We run VASP 6.6.1 with PBEsol on Co6Pd (P-3m1) and change the biaxial strain in the (0001) plane until the mean nearest-neighbour distance lands on 2.4271 Å, within 0.0005 Å. Here the calculations cover -1.5, -0.75, 0, +0.75 and +1.5 % and no other settings.

We begin with 0 %, which gives 2.4294 Å. Right now we are too high. Here the physics helps: stretching a crystal usually moves its atoms apart. That points us to −1.5 %, which gives 2.4247 Å.

Fitting a straight line to the last two results, we land at roughly −0.73 %. The closest setting is −0.75 %, and there we get 2.4269 Å. This one lands close enough to 2.4271 Å, inside the tolerance, and the search ends.

The table below lists every run from above, in the order we ran them.

```
strain (%)	mean nearest-neighbour distance (Å)
0	2.4294
-1.5	2.4247
-0.75	2.4269
```